To identify a crystal with a Drude plasma energy of 8.237 eV (tolerance 0.100 eV) among 14 crystals with the Heusler structure, candidates were calculated sequentially with PBEsol in GPAW. Values of Fermi velocity for each candidate, from earlier calculations, are listed below.

```
candidate  mean Fermi velocity (×10⁵ m/s)
TiNbMo2                               5.1
Li2MgPb                               8.6
Al2PtIr                               5.2
LiRuPb2                               5.1
LiInAg2                              12.7
Ca2LiAl                               3.5
LiAl2Pd                              10.7
Li2MgIn                              10.1
LiCd2Pt                              10.6
LiAlAg2                              12.2
LiIn2Ru                               6.5
TiNbSi2                               3.4
Li2MgTl                              10.1
TiNbAl2                               3.3
```

Earlier results for crystals with the Heusler structure show that those with a higher Fermi velocity mostly have a higher Drude plasma energy. This guides the choice of candidates. TiNbAl2 is calculated first and gives 4.604 eV. Below target. Next is LiAl2Pd, with a higher Fermi velocity (10.7 ×10⁵ m/s). Result: 7.099 eV. Too low. Moving to a higher Fermi velocity, the next run is LiInAg2 (Fermi velocity 12.7 ×10⁵ m/s), with a result of 8.223 eV. This crystal is the one sought, and the search ends.